Calculations with PBEsol in VASP are used to find the thickness of a film with (111) faces at which the mean nearest-neighbour distance of Ru2P (antifluorite) equals 2.3604 Å to within 0.0006 Å. Within this work, runs are possible at 6.3, 9.5, 12.7 and 15.8 Å and at no other settings.

Starting at 9.5 Å, the calculation gives 2.3557 Å.

The value is too low. Which way to move is not yet known from one run, so 6.3 Å is tried next and gives 2.3518 Å.

Going the other way, the next run is at 12.7 Å and gives 2.3605 Å.

With this value inside the tolerance, the search is complete after three runs.

The complete set of runs, arranged in the order in which they were made, is given in the table that follows.

| thickness (Å) | mean nearest-neighbour distance (Å) |
|---|---|
| 9.5 | 2.3557 |
| 6.3 | 2.3518 |
| 12.7 | 2.3605 |